I wanted to find, among 8 crystals that contain carbon, one with a density of 9.982 g/cm³ give or take 0.400 g/cm³. Each candidate was calculated in turn with MACE-MPA-0 in MACE.

These are the candidates and their mean atomic mass, which I already had.

```
candidate,mean atomic mass (u)
HfNb2CN2 (I4mm),67.39
Hf5C4N (R-3m),95.45
Ti2NbMoC4 (Cmm2),41.58
Si12GeSnC10 (Amm2),27.02
Ti2Ta3NbC6 (C2),66.96
HfTa2CN2 (P-3m1),96.74
Fe4C (Pm-3m),47.08
YB5C (P4mm),22.14
```

Among crystals that contain carbon, a higher mean atomic mass has mostly gone with a higher density in earlier results. I relied on that when picking candidates.

First I calculated Si12GeSnC10 and got 3.702 g/cm³. The value is too low, so HfNb2CN2 is tried next for its higher mean atomic mass of 67.39 u. It gives 9.841 g/cm³. That matches 9.982 g/cm³, so this is the crystal I was after, found in two runs.